The question considered here is which biaxial strain in the (0001) plane brings the density of Al3AsP2 (P3m1) to 2.853 g/cm³, to within 0.006 g/cm³. It is answered by calculations in MACE 0.3.16 with MACE-MPA-0. Runs were possible at -2.4, -1.6, -0.8 and 0 % only, and the discussion below is confined to these settings.

A first run is made at 0 %, yielding 2.804 g/cm³.

At -0.8 %, the calculation gives 2.834 g/cm³. This setting was selected because the preceding value was too low and because stretching a crystal usually lowers its density.

Linear estimation from the two latest runs suggests a setting of about -1.31 %. The nearest available choice, -1.6 %, is calculated next and yields 2.865 g/cm³.

Although the target of 2.853 g/cm³ falls between the results obtained for -1.6 % and -0.8 %, which are neighbouring settings, neither result lies within the tolerance. Of the two, -1.6 % comes closest, giving 2.865 g/cm³. A straight line drawn between the two results would meet the target at roughly -1.29 %.

The runs described above are collected in the table below, in the order in which they were carried out.

| strain (%) | density (g/cm³) |
|---|---|
| 0 | 2.804 |
| -0.8 | 2.834 |
| -1.6 | 2.865 |